### The strain along [010] under uniaxial stress required for a chosen density in Ta2Nb2TeC2S (Pmm2)

The task is to find the strain along [010] under uniaxial stress that puts the density of Ta2Nb2TeC2S (Pmm2) at 9.906 g/cm³, with a tolerance of 0.006 g/cm³. We calculate with revPBE, using VASP. The available settings are 0, +1, +2 and +3 %. There are no runs at any other setting.

The first calculation, at 0 %, yields 10.022 g/cm³. We know that stretching a crystal usually lowers its density. With the current value too high, that points to +1 %, and the run there gives 9.982 g/cm³. On a straight line through the last two results, the target sits at about +2.9 %. At +3 %, the nearest setting, we get 9.904 g/cm³. That is close enough to 9.906 g/cm³, within the tolerance, so the search ends after three runs.